**Band gap across crystals of space group Pm that contain nitrogen and choice of a crystal with the wanted value**

Using CP2K 2026.2 with PBE, the band gap was computed candidate by candidate to find which of 10 crystals of space group Pm that contain nitrogen comes to 1.737 eV within 0.080 eV. Before these calculations, the structures had been relaxed with PBEsol.

Each candidate's mean atomic mass, known before the search, is shown below.

```
candidate   mean atomic mass (u)
YAlIn2N4                    50.2
Al5In3N8                    37.0
HfSiGeN4                    47.9
AlIn2PN2                    52.6
AlIn2AsN2                   59.9
AlIn2SbN2                   67.7
YAlGa2N4                    38.9
Si3Ge2SnN8                  32.9
ScIn3N4                     55.7
Hf3SiGe2N8                  58.6
```

Earlier results for crystals of space group Pm that contain nitrogen show that those with a higher mean atomic mass mostly have a smaller band gap. This trend guided the choice of candidates.

To begin, AlIn2AsN2 is taken, giving a band gap of 0.000 eV. Below target. Next is YAlGa2N4, chosen for its lower mean atomic mass (38.9 u), with the result 1.348 eV. Since the value is below the target, the next choice is Si3Ge2SnN8, whose mean atomic mass is lower at 32.9 u. The result is 2.635 eV. Joining the last two results by a straight line gives an estimated mean atomic mass of about 37.1 u, and Al5In3N8, with 37.0 u, is the closest candidate left. Its result is 1.703 eV. This matches 1.737 eV within the tolerance, and the search ends with this crystal.